Target: a mean nearest-neighbour distance of 2.2165 Å for PbO2 (rutile), within 0.0010 Å. Setting varied: biaxial strain in the (110) plane. Method: MACE-MPA-0 in MACE. Only the settings -0.5, 0, +0.5 and +1 % can be used here, so any value in between has to be judged from these runs.

The first run, at 0 %, gives 2.2027 Å.

At this point the result is too low. It is known that stretching a crystal usually moves its atoms apart. Following that, the next run uses +1 %, and the value there is 2.2160 Å.

That meets the target within the tolerance, which ends the search after two runs.